Tuning the band gap of MgCd2O3 (P-3m1) through the biaxial strain in the (0001) plane

The band gap of MgCd2O3 (P-3m1) should come to 0.508 eV, within 0.005 eV. Runs with PBE in CP2K search for the biaxial strain in the (0001) plane that gives it. Calculations can be done at -2, -1, 0, +1 and +2 % and at no other settings.

First run at 0 %: 0.549 eV. That is too high, and one run does not show which way to go, so a second run follows at +2 %: 0.464 eV. From the last two runs, a straight line points to about +1.0 %. Running at the nearest setting, +1 %, gives 0.510 eV. This is within tolerance of the target, so the search ends.